### Which share of Al replaced by In brings the density of Al (fcc) to a set value?

Which share of Al replaced by In gives Al (fcc) a density of 6.680 g/cm³, to within 0.200 g/cm³? Runs with PET-MAD-S 1.6 in UPET settle the question. You can run the calculation only at 0, 25, 50, 75 and 100 %.

The first run, at 0 %, gives 2.813 g/cm³. The first value is too low, and the setting behind it already lies at the edge of the range. The remaining candidates all lie on one side, and 50 % comes next. It yields 5.661 g/cm³. A straight line through the two latest points meets the target at roughly 68 %. At 75 %, the nearest setting, the result is 6.549 g/cm³. The value is within the tolerance, and the search ends after three runs.